We search for the pressure that brings the band gap of TaCuAg2Te4 (P-42m) to 1.614 eV. The tolerance is 0.040 eV. All runs use HSE06 in VASP 6.6.1. Runs are possible only at 0, 1.5, 3 and 6 GPa.

First run: at 0 GPa, the value is 1.887 eV. The first run sat at the edge of the available settings. Its value came out too high. All remaining candidates lie on one side, and 1.5 GPa is next. It yields 1.796 eV. That step helped, but not enough. We go on to 3 GPa. There the value is 1.701 eV. The last step went the right way but not far enough. The next run goes further, to 6 GPa. It gives 1.522 eV. No setting meets the target. The results for the neighbours 3 GPa and 6 GPa bracket 1.614 eV, but both miss the tolerance. The nearest is 3 GPa, at 1.701 eV. Linear interpolation puts the target near 4.5 GPa.